### Screening crystals that contain sulfur for a chosen density

Target: a density of 5.24 g/cm³ (tolerance 0.10 g/cm³) among 11 crystals that contain sulfur. I run MACE-MPA-0 in MACE on one candidate after another. Known mean atomic mass of each candidate:

| candidate | structure | mean atomic mass (u) |
|---|---|---|
| Zn2HgS3 | I2_12_12_1 | 71.3 |
| Mg2Zn2TeSe2S | Fmm2 | 62.1 |
| Mn2HgSe2S | Imm2 | 83.4 |
| Mg2TiGeS6 | R3 | 36.1 |
| LuTiSO6 | P312 | 39.0 |
| Zr2HfVS8 | C2/m | 55.7 |
| CuSiAsS | R3m | 49.7 |
| GaCuS2 | P6_3/mmc | 49.3 |
| MnAu2GeS4 | I-42m | 81.2 |
| Pb4TeSeSO | P2/m | 135.4 |
| SnPb2Se2S | I4mm | 120.5 |

I go by a trend from earlier results for crystals that contain sulfur: the ones with a higher mean atomic mass mostly also have a higher density.

First candidate: SnPb2Se2S. Its density comes out as 7.04 g/cm³.

Above target, so I go to Mn2HgSe2S, with a lower mean atomic mass of 83.4 u, and get 5.26 g/cm³.

That is the one. I stop here.